**Finding the strain along [100] under uniaxial stress that gives MgZn3O4 (Pmm2) the wanted volume per atom**

This entry tracks the search for the strain along [100] under uniaxial stress that brings the volume per atom of MgZn3O4 (Pmm2) to 12.097 Å³, within 0.006 Å³, using PET-OMat-S+D3(BJ) calculations in UPET. Keep in mind that results exist only at -1.6, -0.8, 0, +0.8 and +1.6 %.

A first calculation at 0 % comes out at 12.068 Å³. So far the result is too low. We know that stretching a crystal usually gives it more volume, so the search moves to +0.8 %. That run gives 12.094 Å³. This lands within the tolerance around the target of 12.097 Å³, so no further runs are needed.